The aim here is to find the strain along [010] under uniaxial stress at which HfTi2CrN4 (Cmmm) attains a mean nearest-neighbour distance of 2.094 Å, to within 0.001 Å. The answer comes from calculations with PBEsol, run in VASP. Calculations are available only at the following settings: -1, -0.5, 0, +0.5 and +1 %.

Starting at 0 % gives a value of 2.098 Å. It is well established that stretching a crystal usually moves its atoms apart. As the current result was too high, the setting −1 % was the sensible next choice, and it returned 2.083 Å. A linear estimate from the two most recent results points to roughly −0.27 %. The closest setting that can be used is −0.5 %, and it yields 2.091 Å. The target of 2.094 Å lies between the results for −0.5 % and 0 %, two settings that sit next to each other, and both fall outside the tolerance. The better of them is −0.5 %, with 2.091 Å. Were a setting between them available, linear interpolation indicates it would lie near −0.29 %.